# Matching a band gap within crystals that contain germanium

Among 10 crystals that contain germanium, one with a band gap of 1.69 eV (tolerance 0.10 eV) is wanted. Candidates are calculated singly with PBE in Quantum ESPRESSO 7.5. Structures come from an earlier relaxation with PBEsol. The mean atomic mass of each candidate is already known:

```
candidate    structure  mean atomic mass (u)
ZrSiGe            F222                  64.0
SiGe2Sn           P3m1                  73.0
ZrSi2GeO8         Cmm2                  29.0
Ge2Bi2Te4Se         Cm                 128.1
Ge2SeS              Cm                  64.1
PdPt2RuGe4          Pm                 111.0
HfGeO4         P-42_1m                  52.5
NbFe6Ge6        P6/mmm                  66.4
SiGeO4          C222_1                  27.5
SiGeSnN4            Pm                  39.4
```

Among crystals that contain germanium, a higher mean atomic mass has mostly gone with a smaller band gap in earlier results. The search uses this to pick candidates. First, Ge2Bi2Te4Se is calculated, giving a band gap of 0.27 eV. The result is below the target. We move to a lower mean atomic mass and try PdPt2RuGe4 (111.0 u), which gives 0.00 eV. The result for PdPt2RuGe4 moved away from the target, against the rule of thumb, so the mean atomic mass is not all that counts. Since the value is too low, we choose SiGe2Sn, whose mean atomic mass is lower at 73.0 u. The result is 0.00 eV. The value falls short. ZrSi2GeO8, with a lower mean atomic mass of 29.0 u, is tried next and gives 2.51 eV. The last two results, on a straight line, reach the target at a mean atomic mass of about 43.4 u. We take SiGeSnN4 (39.4 u), the nearest remaining, and get 1.75 eV. With this result, the sought crystal is found and the search is complete.